The question here is at which pressure the Fermi velocity of Mo (bcc) reaches 8.28 ×10⁵ m/s, within 0.01 ×10⁵ m/s. I answered it with PBEsol calculations in VASP. Keep in mind that we can run it at 0, 3, 6, 9 and 12 GPa, and at no other setting.

I started at 0 GPa, which gave 8.05 ×10⁵ m/s.
The first run was at one end of the available settings, and its result came out too low. That leaves only the settings on one side, so the next run used 6 GPa, which gives 8.21 ×10⁵ m/s.
A linear estimate from the last two runs gives about 8.6 GPa. The next run was therefore at 9 GPa, the nearest available setting, with a result of 8.28 ×10⁵ m/s.
This result is close enough to 8.28 ×10⁵ m/s, so no further runs are needed. The search took three runs in total.